The pressure is varied for K2SeBr6 (Fm-3m). The aim is a minimum direct gap of 2.93 eV, with a tolerance of 0.01 eV. GPAW 26.7.0 computes each run with HSE06@PBE. A separate relaxation with r2SCAN gave the crystal structures. The search is limited to the settings 0, 1, 2 and 3 GPa.

At 0 GPa, the first run yields 3.00 eV. An extreme setting was tried first. The value there is too high. Only one direction is left open. Setting 2 GPa is run next. It yields 2.87 eV. A straight line through the last two runs reaches the target at about 1.1 GPa. The nearest available setting is 1 GPa. It gives 2.93 eV. This is within the tolerance. The search ends.